# Finding the biaxial strain in its plane at which MoSe2 (single layer) reaches a target mean nearest-neighbour distance

At what biaxial strain in its plane is the mean nearest-neighbour distance of MoSe2 (single layer) 2.5218 Å, to within 0.0010 Å? We find out with PBEsol calculations in GPAW 26.7.0. Runs are possible only at 0, +1, +2 and +3 %.

At 0 %, the first result is 2.5154 Å. The value so far is too low. Since stretching a crystal usually moves its atoms apart, the next run uses +1 %. It gives 2.5219 Å. The result is close enough to the target of 2.5218 Å. The search stops here.